For SrTiO3 (cubic perovskite), the biaxial strain in the (001) plane is varied until the density equals 4.90 g/cm³ within 0.01 g/cm³. All runs use PBE in CP2K. The available settings are limited to 0, +1, +2 and +3 %.

At 0 %, the first result is 4.97 g/cm³. The value so far is too high. Since stretching a crystal usually lowers its density, +2 % was run next. It gave 4.83 g/cm³. The last two runs, joined by a straight line, point to about +1.0 %. At +1 %, the nearest available, 4.90 g/cm³ is obtained. This is within the tolerance of the target, and the search ends.

For reference, the runs are tabulated below in the order in which they were made.

| strain (%) | density (g/cm³) |
|---|---|
| 0 | 4.97 |
| 2 | 4.83 |
| 1 | 4.90 |